**Choice of pressure for a set mean nearest-neighbour distance of ScAl2GaN4 (P-42m)**

The question is at which pressure the mean nearest-neighbour distance of ScAl2GaN4 (P-42m) reaches 1.89 Å, within 0.01 Å. Calculations with PBEsol in VASP answer it. Runs are available only at the following settings: 0, 5, 10 and 15 GPa.

Run one is at 0 GPa. It gives 1.94 Å. The value so far is too high. It is known that pressure usually brings the atoms closer together. The next setting is chosen on the side this points to. That setting is 5 GPa. It gives 1.92 Å. The trend is right but incomplete. The run at 15 GPa, further along, gives 1.89 Å. The tolerance is met. The search is complete after three runs.